Among 10 crystals of two elements, we look for a bulk modulus of 247.1 GPa, within 8.0 GPa. Calculations with PET-OMAD-S in UPET test the candidates one after another. We start from earlier calculations. They give the following volume per atom for the candidates.

```
candidate,structure,volume per atom (Å³)
InBi,P4/mmm,28.41
Ca2Si,Pnma,26.52
Ta3Sb,Pm-3n,17.98
Rh2O3,R-3c,10.41
LaSn3,Cu3Au type,26.60
LuRu,CsCl type,17.76
Ag3Pb,Cu3Au type,19.31
Ru11Mo,R32,13.46
TaAl3,P4/mmm,16.33
Al5Tl2,C2/m,20.68
```

Among crystals of two elements, a larger volume per atom mostly goes with a lower bulk modulus. Earlier results show this. We use it to pick the next candidate.

Candidate one is Al5Tl2. Its calculated bulk modulus is 46.7 GPa. Too low. We move to a smaller volume per atom and pick Rh2O3 (10.41 Å³). The result is 248.8 GPa. That is close enough to 247.1 GPa. The search ends after two runs.